### A target volume per atom among crystals of space group R-3

We are looking among 12 crystals of space group R-3 for one with a volume per atom of 11.19 Å³, give or take 0.40 Å³. Each candidate is calculated separately with LDA in SIESTA 5.4.2. Listed below is the known mean atomic mass for each of the candidates.

\begin{tabular}{lr}
\hline
candidate & mean atomic mass (u) \\
\hline
LiBiO3 & 53 \\
MgHfO3 & 50 \\
MnNiO3 & 32 \\
LiTaO3 & 47 \\
Ba2TaBiO6 & 76 \\
Ni2PtSe6 & 87 \\
MgZrO3 & 33 \\
Zr2TiSe6 & 78 \\
LiNbO3 & 30 \\
ZrHf2S6 & 71 \\
TiZnCl6 & 41 \\
MgHfF6 & 40 \\
\hline
\end{tabular}

The choice follows a trend seen for crystals of space group R-3. Earlier results show that a higher mean atomic mass mostly comes with a larger volume per atom.

First up is LiTaO3, which gives 10.65 Å³. The result falls short, so we pick MgHfO3, whose mean atomic mass is higher at 50 u. We get 11.11 Å³. This is the crystal we were after, found after two runs.